### A target elastic constant C33 among crystals of space group P3m1 that contain arsenic

Here the question is which of 13 crystals of space group P3m1 that contain arsenic has an elastic constant C33 of 42.0 GPa, within 8.0 GPa. To answer it, I calculate the elastic constant C33 with PET-OMat-S in UPET, one crystal at a time.

Earlier calculations give the volume per atom of each candidate, listed in the table below.

| candidate | volume per atom (Å³) |
|---|---|
| Al6AsN5 | 12.5 |
| Al2B2AsN3 | 10.4 |
| AlBiAsP | 28.3 |
| GaTlAsP | 26.1 |
| Cs3SbAsBr9 | 39.5 |
| InSbAsN | 23.4 |
| AlGa2AsN2 | 15.0 |
| BaSrZnAs2 | 30.2 |
| CdGeAsN | 20.2 |
| AlInSbAs | 29.7 |
| Al4In2As3P3 | 24.0 |
| Ga2BSbAs2 | 22.0 |
| In2SbAs | 33.1 |

I choose the next candidate using a trend from earlier results: in crystals of space group P3m1 that contain arsenic, a larger volume per atom mostly comes with a lower elastic constant C33.

I begin the search with AlGa2AsN2 and obtain an elastic constant C33 of 247.1 GPa.

Too high, so the next candidate should have a larger volume per atom. I pick BaSrZnAs2, with 30.2 Å³, which gives 43.8 GPa.

That matches the target of 42.0 GPa, and I stop after two runs.